# Searching crystals of space group C2 for a target density

Among 10 crystals of space group C2, I look for a density of 8.6 g/cm³ within 0.2 g/cm³. Each candidate is calculated in turn with r2SCAN in VASP.

The mean atomic mass is already known for every candidate and is listed below.

| candidate | mean atomic mass (u) |
|---|---|
| YSc2AlSi4O14 | 24.64 |
| Zn2Cu2SiSn3P8 | 55.62 |
| ZrHfSe2S2 | 81.96 |
| Al3Mo3SiGe2 | 60.24 |
| AlIn3Sb2As2 | 95.60 |
| Al5BO | 23.10 |
| Pd7PtMo4 | 110.32 |
| Si2CO6 | 18.24 |
| Al3GaAg4S8 | 52.41 |
| AlGa3Ru2 | 73.05 |

For crystals of space group C2, earlier results indicate that the density is mostly higher where the mean atomic mass is higher. This guides my choice. YSc2AlSi4O14 is calculated first and gives 3.6 g/cm³. With the result below the target, I move to AlGa3Ru2, whose mean atomic mass of 73.05 u is higher. The calculation gives 8.7 g/cm³. I therefore take this crystal as the one I was looking for, since its result meets the target within the tolerance. In total I made two runs.